The question was which of 12 crystals that contain rhenium has a Fermi velocity of 6.33 ×10⁵ m/s, within 0.20 ×10⁵ m/s. I calculated the Fermi velocity one candidate at a time with LDA in VASP. The table gives the mean atomic mass, known beforehand, for each candidate.

| candidate | mean atomic mass (u) |
|---|---|
| NbRe2 (I4/mmm) | 155.1 |
| TiFeRhRe (P4mm) | 98.2 |
| ReTeSe (R3m) | 130.9 |
| ReSeS (R3m) | 99.1 |
| VAlRe2 (F-43m) | 112.6 |
| TaRe (Cmmm) | 183.6 |
| TiRe (Cmmm) | 117.0 |
| TiFeCoRe (P4mm) | 87.2 |
| ReW (CsCl type) | 185.0 |
| TiFeIrRe (P4mm) | 120.5 |
| TiFeNiRe (P4mm) | 87.2 |
| VRe (CsCl type) | 118.6 |

To choose, I relied on what earlier results show for crystals that contain rhenium: where the mean atomic mass is higher, the Fermi velocity is mostly higher too. First up was VRe, with a result of 5.34 ×10⁵ m/s. The value was below the target. Going to a higher mean atomic mass meant ReTeSe, at 130.9 u, which gave 3.39 ×10⁵ m/s. Against the rule of thumb, ReTeSe took the result further from the target, which shows that the mean atomic mass isn't all that matters. To bring the value up, I chose TaRe, with a higher mean atomic mass of 183.6 u, and it gave 7.13 ×10⁵ m/s. Since the result was too high, I moved to a crystal with a lower mean atomic mass, NbRe2 (155.1 u), and got 6.30 ×10⁵ m/s. This one fits, and the search ended after four runs.